Calculations with PBEsol in Quantum ESPRESSO 7.5 locate the biaxial strain in the (001) plane at which the phonon-limited hole mobility at 300 K of Si (diamond) comes to 544.16 cm²/(V s), accepting a deviation of 30.00 cm²/(V s). Mobilities combine HSE06 bands (VASP) with GGA electron–phonon couplings (Quantum ESPRESSO). We compute this quantity only at -2.4, -1.6, -0.8 and 0 %.

A first calculation at -0.8 % gives 965.35 cm²/(V s). This lies above the target, and one point cannot show how the value changes, so a second run follows at 0 %. It gives 552.68 cm²/(V s). With this value inside the tolerance around the target of 544.16 cm²/(V s), the search concludes.